**Matching a required bulk modulus within a set of crystals that contain tellurium**

The task was to find which of 11 crystals that contain tellurium has a bulk modulus of 38.2 GPa, within 0.4 GPa. The bulk modulus was calculated for one candidate at a time with rVV10 in the unnamed code.

From earlier calculations, the volume per atom was available for every candidate:

```json
[
  {"candidate": "W3MoTe8", "structure": "P-6m2", "volume per atom (Å³)": 26.60},
  {"candidate": "WMoTe4", "structure": "Cm", "volume per atom (Å³)": 26.73},
  {"candidate": "MoTeSe", "structure": "P6_3mc", "volume per atom (Å³)": 23.78},
  {"candidate": "VTe2", "structure": "Pa-3", "volume per atom (Å³)": 26.39},
  {"candidate": "PtSnTe4", "structure": "P-3m1", "volume per atom (Å³)": 29.43},
  {"candidate": "W2Te3Se", "structure": "P-6m2", "volume per atom (Å³)": 25.22},
  {"candidate": "TaWTe4", "structure": "P-3m1", "volume per atom (Å³)": 27.45},
  {"candidate": "BiSbTeSe2", "structure": "R3m", "volume per atom (Å³)": 30.96},
  {"candidate": "Zr2TiTe6", "structure": "C2/m", "volume per atom (Å³)": 30.29},
  {"candidate": "WTe2", "structure": "P6_3/mmc", "volume per atom (Å³)": 26.63},
  {"candidate": "MoTe2", "structure": "R3m", "volume per atom (Å³)": 26.66}
]
```

The candidates were ordered using a trend found in earlier results for crystals that contain tellurium: those with a larger volume per atom mostly had a lower bulk modulus.

A first calculation for W3MoTe8 returned 40.9 GPa.

With the result too high, the search moved to a larger volume per atom: TaWTe4 (27.45 Å³), which gave 39.1 GPa.

The value was above the target. PtSnTe4 followed, with a larger volume per atom of 29.43 Å³, and yielded 48.7 GPa.

For PtSnTe4, the value went the wrong way despite the volume per atom. Other factors evidently played a part, and the search went on. With the result too high, the search moved to a larger volume per atom: BiSbTeSe2 (30.96 Å³), which gave 38.2 GPa.

The requirement was met, and no further crystals were examined.